Our search covers 12 crystals that contain indium. The target is a basal-plane lattice thermal conductivity at 300 K of 8.69 W/(m K) with a tolerance of 1.00 W/(m K). Each step is one calculation with PET-OMat-S in UPET. For every candidate, the Debye temperature is already known from earlier calculations. Here they are.

```
candidate   structure  elastic Debye temperature (K)
AlIn2Sb2P       I-4m2                            239
Al3Ga2InP6       P3m1                            428
InBN2           I-42d                            656
In2BP3          I-4m2                            354
AlIn2P3         I-4m2                            345
MgAlInO4          R3m                            556
AlGaInAs3        P3m1                            292
Ga2InN3          P3m1                            512
In3SbP2         I-4m2                            237
AlGa2In2P5      I-4m2                            364
InAs         wurtzite                            232
In5SbAs3P         R3m                            226
```

A trend from earlier results guides the choice. Among crystals that contain indium, those whose Debye temperature is higher mostly have a basal-plane lattice thermal conductivity at 300 K that is higher. First in line is In3SbP2. The calculated basal-plane lattice thermal conductivity at 300 K is 12.25 W/(m K). That is too high, so next we pick a crystal with a lower Debye temperature: In5SbAs3P, at 226 K. It gives 8.14 W/(m K). That value is near enough to the target, and we stop here with this crystal.